# Searching crystals that contain calcium for a given longitudinal speed of sound

Here the search is over 8 crystals that contain calcium for a longitudinal speed of sound of 4.5 km/s, allowing 0.1 km/s. The calculations are done one at a time with LDA in Quantum ESPRESSO.

Earlier calculations give the mean nearest-neighbour distance for every candidate, listed below.

```
candidate  structure  mean nearest-neighbour distance (Å)
Ca4SeO3        Pm-3m                                2.541
CaSe       rock salt                                2.895
CaS        rock salt                                2.781
Ca2PI           R-3m                                2.910
Ca2PCl          R-3m                                2.808
CaF2        fluorite                                2.306
CaCl2       fluorite                                2.822
Ca2PBr          R-3m                                2.848
```

To choose the next candidate, it helps that for crystals that contain calcium a larger mean nearest-neighbour distance has mostly gone with a lower longitudinal speed of sound in earlier results.

The first candidate, Ca2PBr, gives 5.0 km/s. That is too high, so the next candidate should have a larger mean nearest-neighbour distance: Ca2PI, with 2.910 Å. It gives 4.6 km/s. This crystal matches the target within tolerance, which ends the search.